The aim is to find, among 12 bromine-doped crystals, a crystal whose change in volume per atom is 0.8 % to within 0.2 %. Each candidate is calculated in turn with r2SCAN using the unnamed code. Earlier calculations already give the distance to the site's neighbours for every candidate, as listed here:

| candidate | crystal structure | defect | mean distance to neighbours (Å) |
|---|---|---|---|
| CuInS2 | P-4m2 | Br-doped, cell of 32 atoms | 2.82 |
| Ag2HgGeTe3S | Cm | Br-doped, cell of 32 atoms | 2.77 |
| MnIn2O4 | spinel | Br-doped, cell of 28 atoms | 2.70 |
| MgO2 | Pa-3 | Br-doped, cell of 48 atoms | 2.20 |
| Ge4Te3S | Cm | Br-doped, cell of 32 atoms | 2.95 |
| GeS2 | I-42d | Br-doped, cell of 48 atoms | 2.50 |
| HfO2 | P2_1/c | Br-doped, cell of 24 atoms | 2.55 |
| In4SeS3 | Pm | Br-doped, cell of 32 atoms | 2.91 |
| InAgS2 | Pna2_1 | Br-doped, cell of 32 atoms | 2.90 |
| MnS | R-3m | Br-doped, cell of 28 atoms | 2.81 |
| CrIn2TeO8 | Cmmm | Br-doped, cell of 24 atoms | 2.32 |
| ZnCd5Se2S4 | Cm | Br-doped, cell of 24 atoms | 2.85 |

For bromine-doped crystals, earlier results show that the change in volume per atom is mostly smaller where the distance to the site's neighbours is larger, so the search follows that trend.

Starting with Br-doped GeS2, the calculation gives 2.0 %.

The result is too high, so a crystal whose distance to the site's neighbours is larger comes next. That is Br-doped MnIn2O4 (2.70 Å), which gives 5.1 %.

The result for Br-doped MnIn2O4 moved away from the target, against the rule of thumb, so the distance to the site's neighbours is evidently not all that matters. The search continues regardless. As the result lies above the target, the search continues with Br-doped Ge4Te3S, where the distance to the site's neighbours is larger at 2.95 Å, and obtains 0.9 %.

This crystal fits the requirement, so no further candidates need to be checked.